Looking through films that contain bismuth for a set work function

The task is to find, among 11 films that contain bismuth, one with a work function of 3.78 eV, give or take 0.05 eV. Each candidate is calculated in turn with LDA in SIESTA. Each candidate's mean nearest-neighbour distance is already known from past calculations. The table gathers them in one place.

| candidate | crystal structure | film | mean nearest-neighbour distance (Å) |
|---|---|---|---|
| GaInBiSb(11-20) | R3m | 6.8 Å | 2.73 |
| In2Bi3(11-20) | – | 12 Å, In at the surface | 3.07 |
| Bi3Sb2(11-20) | – | 12 Å, Sb at the surface | 2.90 |
| PdBiSb(010) | P-1 | 10.9 Å | 2.74 |
| Na11Ag4Bi5(110) | – | 13 Å, Ag at the surface | 3.02 |
| Na11Au4Bi5(110) | – | 13 Å, Au at the surface | 2.99 |
| Sn2Bi3(11-20) | – | 12 Å, Sn at the surface | 2.99 |
| InBi(100) | P4/nmm | 14.7 Å | 3.07 |
| Na3Bi(110) | – | 13 Å, Na at the surface | 3.17 |
| KNa2Bi(10-10) | – | 9 Å, K at the surface | 3.03 |
| CrPtBiSb(10-10) | – | 7 Å, Bi at the surface | 2.70 |

In earlier results for films that contain bismuth, those with a larger mean nearest-neighbour distance mostly had a smaller work function. This rule shapes which candidate comes next.

First up is Sn2Bi3(11-20), with a result of 4.15 eV. That is too high, so the next candidate should have a larger mean nearest-neighbour distance. The choice is In2Bi3(11-20), whose mean nearest-neighbour distance is 3.07 Å. It gives 3.80 eV. This crystal is the one the search was looking for.